Among 8 point defects in crystals that contain phosphorus, we seek one whose defect formation energy equals 2.459 eV within 0.100 eV, evaluating the candidates one after another with PBEsol in GPAW 26.7.0. For each candidate, the maximum shift of a host atom has already been calculated, and these values are collected in the following table.

| candidate | crystal structure | defect | max. shift of a host atom (Å) |
|---|---|---|---|
| Ca3Ag3AsP2 | P-6 | P vacancy (next to 6 Ag and 3 Ca), cell of 26 atoms | 0.11 |
| NiSi3P4 | I-42m | Ni-on-Si antisite (site 2 of 2), cell of 32 atoms | 0.08 |
| Al5As4P | R3m | P-on-As antisite (site 3 of 4), cell of 40 atoms | 0.07 |
| FePI | Pmn2_1 | P vacancy, cell of 23 atoms | 0.29 |
| AgP2 | P2_1/c | Li interstitial, cell of 25 atoms | 0.54 |
| TaNbAsP | Cm | P-on-As antisite (next to 2 Nb and 4 Ta), cell of 24 atoms | 0.05 |
| CaZn2P2 | P-3m1 | Zn vacancy, cell of 29 atoms | 0.12 |
| Al3AsP2 | P3m1 | As-on-Al antisite (next to 1 As and 3 P), −1.2% biaxial strain in the (0001) plane, cell of 24 atoms | 0.12 |

Since earlier results for point defects in crystals that contain phosphorus show a larger maximum shift of a host atom mostly accompanying a higher defect formation energy, the search among them relied on this tendency.

The first calculation, for the P-on-As antisite in TaNbAsP, yields -0.769 eV. The result is below the target, so the P vacancy in FePI, with a larger maximum shift of a host atom of 0.29 Å, is calculated next and gives 2.857 eV. The result is above the target, so the As-on-Al antisite in Al3AsP2, with a smaller maximum shift of a host atom of 0.12 Å, is calculated next and gives 2.430 eV. That places it within the tolerance, and the search concludes after three runs.